To find which of 13 crystals of space group R-3m that contain tellurium reaches a lattice parameter c of 22.7366 Å within 0.2000 Å, calculations with PBE in SIESTA 5.4.2 are made candidate by candidate.

Listed below is the mean atomic mass of every candidate, which is known in advance.

\begin{tabular}{lr}
\hline
candidate & mean atomic mass (u) \\
\hline
Cd2TeS & 96 \\
GeSnTe2 & 112 \\
Ga2TeN & 70 \\
In2TeN & 93 \\
MgSnTe2 & 100 \\
Zr2TeS3 & 68 \\
TlBiTe2 & 167 \\
TlSbTe2 & 145 \\
NaBiTe2 & 122 \\
Zn2TeSe & 84 \\
MnCdTe2 & 106 \\
SnPbTe2 & 145 \\
Hg2TeSe & 152 \\
\hline
\end{tabular}

For crystals of space group R-3m that contain tellurium, earlier results indicate that the lattice parameter c is mostly larger where the mean atomic mass is higher. The search uses this as a guide.

The first candidate is Cd2TeS, and its lattice parameter c comes out as 20.3678 Å. Next, because the value is too low, comes TlSbTe2, whose mean atomic mass of 145 u is higher. Its result is 23.9841 Å. By a linear estimate from the last two results, the target corresponds to a mean atomic mass of about 128 u. The closest remaining candidate, NaBiTe2 at 122 u, gives 22.8953 Å. The crystal thus meets the target within the tolerance, and the search ended.